# Finding a suitable bulk modulus among crystals that contain indium

The task is to find which of 13 crystals that contain indium has a bulk modulus of 162.5 GPa, within 5.0 GPa. We shall calculate the bulk modulus with SevenNet-0 in SevenNet, taking one candidate after another.

Earlier calculations give the formation energy for every candidate, as shown here.

```
candidate,formation energy (eV/atom)
Y3ScIn4O12 (R3),-2.558
YScInN3 (P3m1),-1.116
In3TlP4 (P3m1),-0.104
GaIn6P7 (R3m),-0.231
GaIn2Sb3 (Cc),-0.119
InCu4Ag (F-43m),-0.001
YSc2InN4 (C2/m),-1.348
ScInSi2O7 (C2),-2.743
AlInO3 (R3c),-2.255
ScInN2 (Pmn2_1),-0.821
YScAl2In2N6 (P3m1),-0.801
YAlIn2O6 (R3),-2.380
GaIn2BiO6 (R3),-1.516
```

We can use earlier results for crystals that contain indium here: those with a higher formation energy mostly have a lower bulk modulus, so this guides the choice.

We start with GaIn6P7, whose bulk modulus comes out as 57.5 GPa. The result is below the target, so the next candidate should have a lower formation energy. We choose YAlIn2O6, with −2.380 eV/atom, and get 160.2 GPa. This lies within the tolerance, so we have found our crystal after two runs.